# Biaxial strain in the (110) plane as a control parameter for the volume per atom of Si2GeSn (P-4m2)

The volume per atom of Si2GeSn (P-4m2) was calculated with UPET at the PET-MAD-S 1.6 level for several values of the biaxial strain in the (110) plane, until a value of 24.46 Å³ was reached within 0.02 Å³. Only the settings -1, -0.5, 0, +0.5 and +1 % could be sampled in the calculations.

A first run at 0 % gave 24.32 Å³. The value obtained so far was too low. Since stretching a crystal usually gives it more volume, the search moved to +0.5 %, which gave 24.45 Å³. Agreement within the tolerance was thereby reached after two runs, and the search was ended.